**Finding the biaxial strain in the (100) plane that gives Sr2TiO4 (I4/mmm) its target volume per atom**

This part of the work searches over biaxial strain in the (100) plane for Sr2TiO4 (I4/mmm) until its volume per atom matches 13.360 Å³ to within 0.030 Å³, using r2SCAN calculations in VASP. The available settings are -1.5, -0.75, 0, +0.75 and +1.5 %, and nothing in between can be run.

At 0 %, the starting point, the result is 13.663 Å³. So far the result is too high. Since stretching a crystal usually gives it more volume, we moved to -0.75 % next, and that gave 13.519 Å³. From the last two points, a straight line hits the target at roughly -1.58 %. The closest setting on offer is -1.5 %, with a result of 13.378 Å³. With that inside the tolerance, we can stop. The search used three runs altogether.